Screening crystals that contain germanium by volume per atom

The aim is to find, among 13 crystals that contain germanium, one with a volume per atom of 14.3 Å³ to within 0.5 Å³. Each candidate was calculated in turn with PBE in Quantum ESPRESSO. Each candidate's mean atomic mass, already known, is given below.

```
candidate	mean atomic mass (u)
TiNbSi2Ge2 (C2)	57
Ti2V2Si3Ge (Pm)	44
SiGeSn2N4 (Pma2)	49
CaRu2Ge2 (I4/mmm)	77
Ge3N4 (I-43d)	39
HfTa3Si2Ge2 (Pm)	115
NaGe2 (CdI2 type)	56
Hf2SiGeO8 (Immm)	49
CoNi3Si2Ge2 (Pm)	55
RuGe (P6_3/mmc)	87
TiSiGe (Imm2)	50
GeO2 (P3_121)	35
CsGeCl3 (R3m)	62
```

Earlier results for crystals that contain germanium suggest that the volume per atom is mostly larger where the mean atomic mass is higher, and the search uses this as a guide.

The search starts with NaGe2, giving 24.4 Å³. Too high. A lower mean atomic mass should help, so Ge3N4 (39 u) comes next, giving 11.6 Å³. A straight line through the last two results puts the target at a mean atomic mass of about 43 u. Of those left, Ti2V2Si3Ge comes nearest (44 u), and it gives 14.4 Å³. This meets the target of 14.3 Å³, so it is the crystal in question.